Target: a minimum direct gap of 1.38 eV within 0.09 eV, among 12 crystals that contain lead. Each candidate was calculated individually with AM05 using SIESTA 5.4.2. Prior to these calculations, the crystal structures were relaxed with PBE. The mean atomic mass of each candidate, known beforehand, is listed below.

| candidate | structure | mean atomic mass (u) |
|---|---|---|
| ZrSnPb2O6 | P4/mmm | 72 |
| PbZrO3 | cubic perovskite | 69 |
| ZrHfPb2O6 | P4/mmm | 78 |
| MgPbSeS | Pmm2 | 86 |
| Pb5SeS4 | Immm | 124 |
| NbInPb2O6 | Amm2 | 72 |
| PbZrO3 | Amm2 | 69 |
| SrTi2PbO6 | P4/mmm | 49 |
| Cs2PbO3 | Cmc2_1 | 87 |
| Cs2GePbI6 | P4/mmm | 131 |
| PbZrO3 | Pnma | 69 |
| VPb2SbO6 | Amm2 | 68 |

Earlier results for crystals that contain lead show that those with a higher mean atomic mass mostly have a smaller minimum direct gap. This trend guided the choice of candidates. The calculation for ZrSnPb2O6, taken first, yields 2.23 eV. To lower the result, a candidate with a higher mean atomic mass was selected: Cs2PbO3, with 87 u. It gives 1.40 eV. The result matches the target of 1.38 eV within the tolerance, so this is the crystal sought.